### Searching crystals of space group C2/m that contain germanium for a target band gap

This search looks for a band gap of 0.65 eV, within 0.09 eV, among 11 crystals of space group C2/m that contain germanium, calculating one candidate at a time with PBE in VASP 6.6.1.

Earlier calculations provide these mean nearest-neighbour distances for the candidates:

| candidate | mean nearest-neighbour distance (Å) |
|---|---|
| Ti3GeO8 | 1.936 |
| Hf3GeO8 | 1.996 |
| Ge3SnO8 | 1.924 |
| SiGeSn2 | 2.552 |
| Ge4SeS3 | 2.731 |
| Zr3GeO8 | 2.004 |
| GeSnBi4Te8 | 3.071 |
| Sc2Ge2O7 | 1.825 |
| Ta4Ge3 | 2.620 |
| MgZnGeO4 | 1.876 |
| Si4Ge | 2.376 |

For crystals of space group C2/m that contain germanium, earlier results show mean nearest-neighbour distance and band gap mostly moving in opposite directions. A larger mean nearest-neighbour distance therefore points to a smaller band gap.

First calculated is Sc2Ge2O7: 4.16 eV.

Since the result lies above the target, GeSnBi4Te8 comes next, with a larger mean nearest-neighbour distance of 3.071 Å. Its value is 0.00 eV.

Linear estimate: a mean nearest-neighbour distance of about 2.876 Å. Nearest remaining candidate: Ge4SeS3, at 2.731 Å, giving 0.00 eV.

Below the target. Next is Ta4Ge3, whose mean nearest-neighbour distance is smaller at 2.620 Å, giving 0.00 eV.

A smaller mean nearest-neighbour distance should raise the result, so Si4Ge (2.376 Å) follows and gives 0.60 eV.

That matches the target of 0.65 eV, so this is the crystal sought. The search ends after five runs.